Calculations with PBEsol in VASP search 11 crystals with the Heusler structure for an elastic constant C44 of 20 GPa, within 2 GPa, one candidate at a time. Earlier calculations supply the mean nearest-neighbour distance for all candidates, and the table below lists them.

```
candidate  mean nearest-neighbour distance (Å)
TiMnRh2                                  2.625
Li2CdGe                                  2.746
LaMg2Ag                                  3.101
LuInPd2                                  2.866
Al2CoAg                                  2.598
ZnNi2Si                                  2.435
AlNi2Ag                                  2.541
AlNi2W                                   2.533
NbAlCu2                                  2.616
ScInAu2                                  2.895
ScAlNi2                                  2.591
```

For crystals with the Heusler structure, earlier results link a larger mean nearest-neighbour distance to a lower elastic constant C44 in most cases, and the search relies on this link. First in line is AlNi2Ag, with a calculated elastic constant C44 of 79 GPa. Too high, so we pick a crystal with a larger mean nearest-neighbour distance. The choice is ScInAu2, at 2.895 Å, which gives 60 GPa. To bring the result down, the next candidate is LaMg2Ag, whose mean nearest-neighbour distance of 3.101 Å is larger. It gives 20 GPa. This meets the target of 20 GPa, so this crystal is the one sought.